# TaAsO4 (Pnna): adjusting the share of As replaced by Sb to match a given lattice parameter c

In this exercise we ask at which share of As replaced by Sb the lattice parameter c of TaAsO4 (Pnna) reaches 5.050 Å, within 0.002 Å. We answer it with PBE calculations in the unnamed plane-wave code. For this exercise, a calculation can be done at 0, 25, 50, 75 and 100 %, but not in between or beyond these values.

We start at 50 %. The result is 5.036 Å. Since the result is too low and one point says nothing about the trend, we also try 100 %. This gives 5.023 Å. The direction was wrong, so the next setting is 25 %, on the other side. The result is 5.050 Å. This is within the tolerance, so the search ends here.